**Strain along [0001] under uniaxial stress needed to reach a target band gap for AlGa5N6 (R3)**

Goal: find the strain along [0001] under uniaxial stress at which AlGa5N6 (R3) has a band gap of 2.67 eV within 0.01 eV, using r2SCAN calculations in VASP. At settings other than -1, -0.5, 0, +0.5 and +1 %, no runs can be done.

First run: 0 %, giving 2.71 eV.

Since the value is too high and a single run cannot tell the direction, +0.5 % is tried next, giving 2.67 eV. This falls within the tolerance, so the search for 2.67 eV ends with two runs.